### SiGe2C (P-4m2): finding the biaxial strain in the (001) plane for a given strain normal to the plane

Search for the biaxial strain in the (001) plane that brings the strain normal to the plane of SiGe2C (P-4m2) to 1.530 %, within 0.200 %. The values are calculated with r2SCAN in VASP. The set of possible settings is fixed. It consists of -3, -1.5, +1.5 and +3 %.

Start at -3 %. Result: 1.932 %. Because a crystal that is stretched in a plane usually gets thinner across it and the current value is too high, the next setting to try is +1.5 %. This yields -0.922 %. Between -3 % and +1.5 % the value crosses the target. The run at -1.5 % gives 0.963 %. Neighbouring settings -3 % and -1.5 % bracket the target 1.530 %. Both results miss the tolerance. So no available setting works. The nearest result belongs to -3 %: 1.932 %. Interpolating linearly gives about -2.4 %.